The task is to find which of 8 films with (100) faces has an electron affinity of 3.94 eV, to within 0.10 eV. Calculations with optB88-vdW in CP2K give the electron affinity of one candidate at a time.

Earlier calculations supply the band gap for all candidates, and the table below lists them.

```
candidate	crystal structure	film	band gap (eV)
ZrO2(100)	P4_2/nmc	5.4 Å	2.51
Sc2GeTe2Se2(100)	Imm2	8.5 Å	0.61
HfNF(100)	Pmn2_1	5.0 Å	2.21
SrS3(100)	Aea2	6.7 Å	0.96
RbAuI3(100)	C2/m	11.7 Å	0.53
HfSnO4(100)	Cmmm	6.8 Å	1.58
TiO2(100)	I4_1/amd	7.6 Å	2.30
NaBF4(100)	Cmcm	6.8 Å	7.92
```

Among films with (100) faces, a larger band gap mostly goes with a smaller electron affinity, as earlier results show. The search uses this to pick candidates.

First in line is ZrO2(100), with a calculated electron affinity of 2.68 eV. That is too low, so the next candidate has a smaller band gap: RbAuI3(100), at 0.53 eV. It gives 4.66 eV. From the last two results, a linear estimate places the target at a band gap of about 1.25 eV. We choose SrS3(100), whose band gap of 0.96 eV is nearest, and obtain 3.98 eV. The result for SrS3(100), 3.98 eV, meets the target, so the search stops after three runs.